Finding the strain along [11-20] under uniaxial stress for a target transverse strain in Zn4SeS3 (P3m1)

We look for the strain along [11-20] under uniaxial stress that brings the transverse strain of Zn4SeS3 (P3m1) to 0.34 % (tolerance 0.07 %), calculating with Stillinger-Weber in LAMMPS 22 Jul 2025. Runs are restricted to -2, -1, +1 and +2 %, and no other settings can be requested.

We start at +1 % and obtain -0.33 %. The value so far is too low. Since a crystal that is stretched in one direction usually shrinks across it, the next setting is -1 %, which gives 0.35 %. This matches the target of 0.34 % within tolerance. The search stops after two runs.